# Finding the biaxial strain in the (010) plane that gives Sb4Te5Se (Cm) the wanted band gap

The aim is to locate the biaxial strain in the (010) plane for which Sb4Te5Se (Cm) has a band gap of 0.24 eV, accurate to 0.01 eV, and VASP calculations at the r2SCAN level serve this purpose. The geometries entering these calculations stem from an earlier relaxation with r2SCAN+D3(BJ). Calculations are available only at -1, -0.5, 0, +0.5 and +1 %, so the answer has to be drawn from these settings.

Starting at 0 %, one obtains 0.26 eV.

The result exceeds the target, but one run alone does not reveal which way to move, so a further calculation at -0.5 % follows and gives 0.24 eV. The result is therefore close enough to the target, and the search concluded after two runs.